The question is which of 14 point defects in crystals that contain tin reaches a maximum gap near the Fermi level of 1.6 eV, within 0.1 eV. Each candidate is calculated in turn, with HSE06 in the unnamed code. The distance to the site's neighbours of every candidate is known from earlier calculations:

```
candidate    crystal structure                      defect  mean distance to neighbours (Å)
Si6Ge3Sn                  Imm2  As-doped, cell of 30 atoms                           2.4567
CdSiSnO5                  C2/c  Ga-doped, cell of 32 atoms                           1.8293
Sr2SnO4                   Cmce  Ge-doped, cell of 28 atoms                           1.9215
Cu2ZnSnSe4               I-42m  Bi-doped, cell of 40 atoms                           2.8111
ZnCuAgSnSe4                I-4  Hf-doped, cell of 32 atoms                           2.5333
SnTe                 rock salt                     6.25% S                           3.1251
ZnIn2SnAs4               I-42m  Te-doped, cell of 32 atoms                           2.8415
Ga4SnSb2Te               I-42m  Se-doped, cell of 32 atoms                           2.6272
CaSnO3                     R-3  Se-doped, cell of 40 atoms                           2.5927
CdSnP2                   I-42d  Ga-doped, cell of 40 atoms                           2.3852
SnO2                    rutile                     3.12% P                           2.3585
GeSn4Te5                    I4  Pb-doped, cell of 40 atoms                           3.1854
ZnAg2SnS4                I-42m  Se-doped, cell of 32 atoms                           2.5856
SiGe4SnN8                  I-4  In-doped, cell of 28 atoms                           2.0974
```

For point defects in crystals that contain tin, earlier results link distance to the site's neighbours and maximum gap near the Fermi level. A larger distance to the site's neighbours mostly comes with a smaller maximum gap near the Fermi level. The choice below follows this.

The search starts with Ga-doped CdSnP2. Result: 1.2 eV. The result is too low. Next is a crystal with a smaller distance to the site's neighbours: SnO2 with 3.12% P, with 2.3585 Å. It gives 1.7 eV. The result is within the tolerance. This crystal is the answer. The search took two runs.